**Effective electron mass across single layers: finding a suitable candidate**

Using PBE+D3(BJ) in CP2K, we calculate the effective electron mass of 11 single layers one by one until we find a value within 0.010 mₑ of 1.223 mₑ.

The minimum direct gaps of the candidates, known from earlier calculations, are as follows:

| candidate | minimum direct gap (eV) |
|---|---|
| Sb6Te6Se2S | 0.9 |
| CaBiS2F | 0.7 |
| SnSeS | 1.4 |
| LuBiS2O | 0.9 |
| GaIn3Se4 | 1.7 |
| BiSb3Te2Se4 | 1.1 |
| GaSe | 2.1 |
| MgAl2S4 | 2.2 |
| LiIO4 | 2.3 |
| GaTe | 1.9 |
| SI2O6 | 2.2 |

In earlier results for single layers, candidates with a larger minimum direct gap mostly showed a larger effective electron mass. That trend guides the selection here.

Run 1: Sb6Te6Se2S, giving 0.114 mₑ. The result falls short, so we pick LiIO4, with a larger minimum direct gap of 2.3 eV. Its result is 1.229 mₑ. That meets the requirement, and this crystal is the one the search was after. The search took two runs.